Here we look for a biaxial strain in the (001) plane that brings the mean nearest-neighbour distance of AgGaS2 (I-42d) to 2.3999 Å. The tolerance is 0.0007 Å. The runs use PBE in GPAW 26.7.0. Keep the available settings in mind. They are 0, +1, +2 and +3 %, and nothing in between.

At 0 %, the first run gives 2.3898 Å. With the value too low, we look to what we know: stretching a crystal usually moves its atoms apart. This points to +1 %, which gives 2.3946 Å.

A straight line through the last two points meets the target at roughly +2.1 %. So we try +2 % next. The result is 2.3995 Å. Good, that is within the tolerance. No more runs are needed.